## A crystal with a target band gap among crystals of space group Cm

I searched 12 crystals of space group Cm for a band gap of 1.3 eV, with a tolerance of 0.1 eV, calculating one candidate at a time with LDA in VASP. Earlier calculations give the mean nearest-neighbour distance of each candidate, listed in the table below.

| candidate | mean nearest-neighbour distance (Å) |
|---|---|
| VCd2AsO7 | 1.789 |
| Cd2HgSeS2 | 2.521 |
| HfWN | 2.102 |
| ScInN2 | 2.096 |
| Ge2Sb2Te5 | 2.847 |
| TiZnTeO6 | 1.856 |
| AlGaInAs3 | 2.459 |
| InAgSn | 2.812 |
| Al2Ga3As3P2 | 2.372 |
| Si6GeC | 2.136 |
| ZrTi2GeO8 | 1.908 |
| ZrTi2Pb3O9 | 2.010 |

Among crystals of space group Cm, a larger mean nearest-neighbour distance has mostly gone with a smaller band gap in earlier results. I relied on that when picking candidates. I started with TiZnTeO6, which gives 1.6 eV. This is too high, so a crystal with a larger mean nearest-neighbour distance is next: ZrTi2GeO8, with 1.908 Å. It gives 2.5 eV. That result for ZrTi2GeO8 goes against the trend, so the mean nearest-neighbour distance alone doesn't decide it. I continued from this point. Since the value is too high, the next choice is Al2Ga3As3P2, whose mean nearest-neighbour distance is larger at 2.372 Å. The result is 1.3 eV. So this is the crystal I was looking for.